Here is a search problem. Which of these 15 films that contain phosphorus has an electron affinity of 3.71 eV to within 0.08 eV? We answer it with GPAW 26.7.0 at the HSE06@PBE level, one candidate after another. All crystal structures were first relaxed with PBE, and the calculations were then done on those structures.

The table below lists the band gap of each candidate, known from earlier calculations.

```
candidate       crystal structure                     film  band gap (eV)
LiP5(100)                  Pna2_1                    5.2 Å          1.332
Al5As2P3(100)                Imm2                    5.9 Å          0.981
SrMgCdP2(0001)                  –  15 Å, Mg at the surface          1.818
Al2InP3(100)                 Imm2                    8.0 Å          2.249
Al4GaAsP4(010)                 Cm                    7.9 Å          2.085
AlGa2As2P(010)               Imm2                   18.0 Å          1.572
K3GaP2(110)                  C2/c                   21.8 Å          1.755
GaIn2AsP2(100)               Imm2                    6.2 Å          1.247
KLi2PS4(100)                I-42m                   16.3 Å          3.482
Al2GaInP4(010)                 Cm                    7.9 Å          2.147
AlGa5P6(010)                   Cm                   17.5 Å          1.795
AlBPN(11-20)                 P3m1                    6.3 Å          2.717
MgSnP2(110)                 I-42d                    8.4 Å          1.802
AlGa4P5(010)                 Imm2                    9.7 Å          1.661
GaInAsP(11-20)                R3m                   12.4 Å          1.529
```

This trend holds for films that contain phosphorus in earlier results: a larger band gap mostly comes with a smaller electron affinity. It helps us decide which candidate to try. The first candidate is AlGa4P5(010). Its electron affinity comes out as 4.24 eV. That's above the target. Next is Al4GaAsP4(010), whose band gap is larger at 2.085 eV, and it gives 3.97 eV. Using a linear estimate through the last two points, we aim for a band gap of about 2.493 eV. That leads us to AlBPN(11-20), with 2.717 eV, and the result is 3.03 eV. From the last two results, a straight line points to a band gap of about 2.260 eV. Among those left, Al2InP3(100) is closest with 2.249 eV. The calculation gives 3.84 eV. The search ends without finding a suitable crystal. By our rule and the values computed so far, the band gap should lie between 2.249 eV and 2.717 eV, yet none of the remaining candidates falls there. The closest result was for Al2InP3(100), which gave 3.84 eV.